Calculations with LDA in Quantum ESPRESSO are carried out on 9 crystals of space group P4mm that contain platinum, one at a time, to find one with a density of 13.86 g/cm³, within 0.40 g/cm³. Each candidate is listed below together with its mean atomic mass, which is already known.

```
candidate,mean atomic mass (u)
Al3PtRhRu,80.00
Al3PtRhIr,95.19
Ag2Au3Pt,166.96
Au3PtIr2,195.07
Co3Ni3Pt2,92.88
Al3NiPtRh,72.94
Fe3Ni3Pt2,91.72
AgAu3PtIr,181.01
CuPt,129.31
```

In earlier results for crystals of space group P4mm that contain platinum, those with a higher mean atomic mass have mostly shown a higher density. The search makes use of this relation when selecting candidates. The first candidate is Ag2Au3Pt, whose density comes out as 17.31 g/cm³. Being above the target, this result points to a crystal with a lower mean atomic mass. CuPt, whose mean atomic mass is 129.31 u, gives 16.72 g/cm³. Since the result exceeds the target, the next candidate should have a lower mean atomic mass. Co3Ni3Pt2, at 92.88 u, is selected and yields 13.61 g/cm³. This is the crystal that was sought, and the search concludes here.